The question here is which strain along [001] under uniaxial stress gives SiO2 (Fd-3m) a transverse strain of -0.36 %, to within 0.08 %. Calculations with Vashishta, run in LAMMPS, are used to answer it. The possible settings for a run are limited to -2.4, -1.2, +1.2 and +2.4 %, so the answer has to be found among these values.

We begin at +2.4 %, which yields -0.82 %.

The present result is too low, and a crystal that is stretched in one direction usually shrinks across it. This points to +1.2 % as the next setting. There the value comes out at -0.39 %. With this the target of -0.36 % is met within the tolerance, and the search is complete.